Selecting from crystals that contain bromine by effective electron mass

From a set of 14 crystals that contain bromine, a crystal with an effective electron mass of 0.38 mₑ, within 0.01 mₑ, is to be found. For this, r2SCAN calculations in VASP 6.6.1 are carried out on one candidate after another. Structural relaxation had been performed separately, with PBE, before the values reported here were computed.

The table below lists the minimum direct gap of each candidate, as obtained in earlier calculations.

| candidate | minimum direct gap (eV) |
|---|---|
| Cs2Sn2Br3Cl3 (Pmmm) | 0.8 |
| Rb2BaSrBr6 (P2_1/c) | 5.0 |
| Na6IBrO2 (P4/mmm) | 2.5 |
| Li5Br4Cl (I4/mmm) | 5.9 |
| Cu5Br4Cl (I4/mmm) | 1.5 |
| Na5Br4Cl (I4/mmm) | 5.0 |
| Rb2SnI3Br3 (Fmm2) | 0.8 |
| Li4BrCl3 (Cmmm) | 6.3 |
| K5Br4Cl (I4/mmm) | 5.0 |
| K2SnI3Br3 (Fmm2) | 0.7 |
| Ag3I2Br (P-3m1) | 1.5 |
| Na2SnI3Br3 (Fmm2) | 0.8 |
| CsPbBr2Cl (P4/mmm) | 2.1 |
| Cs2Sn2Br3Cl3 (P4mm) | 0.9 |

Earlier results show a trend for crystals that contain bromine: those with a larger minimum direct gap mostly have a larger effective electron mass. Candidates are chosen with this in mind.

The first candidate is Na6IBrO2, with a calculated effective electron mass of 0.32 mₑ. Because the result lies below the target, the choice falls on a crystal with a larger minimum direct gap, namely Rb2BaSrBr6 (5.0 eV). The calculated value is 0.38 mₑ. With this result inside the tolerance, the search identifies this crystal as the one sought.